At which strain along [0001] under uniaxial stress does the density of Ti5AlRuC3 (R3m) reach 5.288 g/cm³, within 0.006 g/cm³? This is determined by calculations with r2SCAN in VASP 6.6.1. The available settings are limited to 0, +1, +2 and +3 %.

At 0 %, 5.301 g/cm³ is obtained. Because stretching a crystal usually lowers its density, and the value obtained so far is too high, the search was moved to +1 %. This run gave 5.270 g/cm³. The search ends without a match. 0 % and +1 % are adjacent settings whose results bracket the target of 5.288 g/cm³, yet both fall outside the tolerance. 0 % comes closest, at 5.301 g/cm³. Linear interpolation between them gives about +0.4 % for the target.